Task: find the biaxial strain in the (0001) plane at which SiO2 (P3_121) has a band gap of 6.35 eV, give or take 0.01 eV. Each run uses r2SCAN in the unnamed code. Bear in mind that the runs are limited to 0, +1.2, +2.4 and +3.6 %.

We start at +2.4 %. The result is 6.44 eV.

The value is above the target. To find out which way to move, we add a run at +3.6 %. This gives 6.35 eV. The result falls within the tolerance. No further runs are needed.